Which of 13 point defects in crystals that contain molybdenum has a change in volume per atom of −0.7 %, within 0.1 %? The change in volume per atom is calculated with PET-OMat-S+D3(BJ) in UPET, one candidate at a time.

The distance to the site's neighbours of each candidate is known from earlier calculations:

| candidate | crystal structure | defect | mean distance to neighbours (Å) |
|---|---|---|---|
| Mo2TeS3 | P3m1 | Sb-doped, cell of 24 atoms | 2.782 |
| WMoSe2S2 | P3m1 | Br-doped, cell of 36 atoms | 2.608 |
| W2Mo2Se3S5 | P3m1 | As-doped, cell of 36 atoms | 2.558 |
| MoSe2 | P6_3/mmc | Ta-doped, −2% biaxial strain in the (0001) plane, cell of 24 atoms | 2.552 |
| Mo4Se7S | P3m1 | W-doped, cell of 36 atoms | 2.527 |
| Mo4SeS7 | P3m1 | In-doped, cell of 48 atoms | 2.621 |
| WMoTeSe3 | P3m1 | Bi-doped, cell of 24 atoms | 2.805 |
| W3MoSe3S5 | Cm | 10% P | 2.450 |
| MoSnS4 | P-6m2 | 25% Cl | 2.806 |
| W2Mo2Se5S3 | P3m1 | Sb-doped, cell of 36 atoms | 2.738 |
| Mo4Se5S3 | Pm | 20% As | 2.570 |
| MoTeS | P6_3mc | 12.5% N | 2.005 |
| W2Mo2TeS7 | P3m1 | Cl-doped, cell of 36 atoms | 2.512 |

Previous results for point defects in crystals that contain molybdenum suggest a link: a larger distance to the site's neighbours mostly comes with a larger change in volume per atom. The choice of candidates follows this.

First comes W3MoSe3S5 with 10% P, with a change in volume per atom of −0.4 %. The result is above the target. A crystal with a smaller distance to the site's neighbours is next, MoTeS with 12.5% N at 2.005 Å, and it gives −0.7 %. This crystal is the one that was looked for, and the search ends after two runs.